For FeNiP (Pm), we look for the biaxial strain in the (010) plane that gives an in-plane stress of −7.1 GPa within 0.6 GPa, using PBE calculations in VASP. The setup permits runs at -2, -1, +1 and +2 %. No intermediate or further settings enter the calculation.

We begin with a run at +2 %. It gives 5.4 GPa. The current value is too high. Since more stretching needs more tensile stress, the search moves to −1 %, which gives −3.4 GPa. A linear estimate from the last two runs places the target near −2.3 %. We run at −2 %, the closest setting available, and obtain −7.2 GPa. With this result inside the tolerance around the target of −7.1 GPa, the search concludes after three runs.